Finding the strain along [001] under uniaxial stress that gives MgPd3 (Cmmm) the wanted mean nearest-neighbour distance

This search looks for the strain along [001] under uniaxial stress at which the mean nearest-neighbour distance of MgPd3 (Cmmm) equals 2.7729 Å, with a tolerance of 0.0006 Å. The calculations are done with MACE-MPA-0 in MACE. Runs can be performed at -3.6, -2.4, -1.2 and 0 % and at no other settings.

Run one is made at 0 % and gives 2.7689 Å. A value too low at the extreme setting leaves settings on one side only. Of these, -2.4 % comes next. Its result is 2.7768 Å.

The last two runs, joined by a straight line, meet the target near -1.2 %. Of the available settings, -1.2 % is closest. It gives 2.7726 Å. With the target at 2.7729 Å, the result falls within the tolerance. The search therefore stops.